Candidates: 11 arsenic-doped crystals that contain sulfur. Wanted: a substitution energy of 1.41 eV, allowing 0.06 eV. Each is calculated in turn with PET-OMAD-S in UPET 0.3.1. From previous calculations, the change in volume per atom of each candidate is as follows.

```
candidate,crystal structure,defect,change in volume (%)
CdHgS2,P3m1,"As-doped, cell of 36 atoms",0.624
NbSnS2,P6_3/mmc,"As-doped, cell of 32 atoms",-0.952
Re3MoTe4S4,R3m,"As-doped, cell of 24 atoms",-1.140
ZnS,wurtzite,"As-doped, cell of 36 atoms",1.147
Cu2GeTeS2,Imm2,"As-doped, cell of 30 atoms",0.833
Pb3Se2S,I4/mmm,"As-doped, cell of 30 atoms",-0.576
Zn5CdS6,P3m1,"As-doped, cell of 36 atoms",0.791
Pb2SeS,P4/mmm,"As-doped, +0.75% biaxial strain in the (001) plane, cell of 32 atoms",-0.220
PbS,rock salt,"As-doped, cell of 32 atoms",0.166
Hg2TeS,R3m,"As-doped, cell of 28 atoms",-1.945
ReMoTe2S2,Imm2,"As-doped, cell of 24 atoms",-0.837
```

For arsenic-doped crystals that contain sulfur, a larger change in volume per atom has mostly gone with a higher substitution energy in earlier results. This guides the choice here.

For As-doped ReMoTe2S2, taken first, the calculated substitution energy is 0.67 eV. Since the last result is too low, tried As-doped PbS (a larger change in volume per atom, 0.166 %) and got 1.39 eV. This is the crystal sought (target 1.41 eV). Search stopped after two runs.